I wanted to know at which biaxial strain in the (001) plane the minimum direct gap of TaNbO5 (Pmc2_1) would come to 2.83 eV, within 0.01 eV. This was worked out with PBE calculations in CP2K 2026.2. For the geometry, structures that had previously been relaxed with r2SCAN were used. Because runs were possible at -2.25, -1.5, -0.75 and 0 % only, the search was restricted to this set of settings.

I started at 0 %, which gave 2.74 eV. Since the first run had been at the end of the available settings and its value was too low, the remaining candidates all lay on one side. Running -0.75 % next gave 2.76 eV. The last step had gone in the right direction but not far enough, so the next run was at -1.5 %, further on. This gave 2.80 eV. From a straight line through the two most recent runs, the target lay at about -2.06 %. The next run was made at -2.25 %, the nearest available setting, and gave 2.83 eV. This result was close enough to the target of 2.83 eV, and the search was stopped after four runs.